This part of the data set records a search for the biaxial strain in the (0001) plane that brings the maximum atomic spin moment of VSnSe2S2 (P3m1) to 1.22 μB, to within 0.01 μB, using calculations with LDA in SIESTA. Because runs are possible only at -1.6, -0.8, 0, +0.8 and +1.6 %, any setting outside this list lies beyond what the data set can address.

The initial run is made at 0 % and gives 1.15 μB.

The result is too low, but one run cannot show which way the setting should change, so the next calculation is done at +1.6 %. It gives 1.23 μB.

The result falls within the tolerance around the target 1.22 μB, which ended the search after two runs.

If the runs are interpolated, exactly 1.22 μB is expected at about +1.400 %.